**Finding the biaxial strain in the (001) plane that gives SiGeO4 (P2_1) its target strain normal to the plane**

This memo tracks a search: for SiGeO4 (P2_1), what biaxial strain in the (001) plane brings the strain normal to the plane to 1.6 % within 0.1 %? Each run uses CHGNet 0.3.0 in the chgnet package. We can run the calculations at -3, -1.5, +1.5 and +3 % and at no other settings.

At +1.5 %, the first result is -0.6 %. So far the result is too low. We know that a crystal that is stretched in a plane usually gets thinner across it, so that points to -1.5 % as the next setting. It gives 0.8 %. A straight line through the last two runs reaches the target at about -3.2 %. The nearest available setting is -3 %, which gives 1.6 %. Close enough to the target of 1.6 %, so we are done after three runs.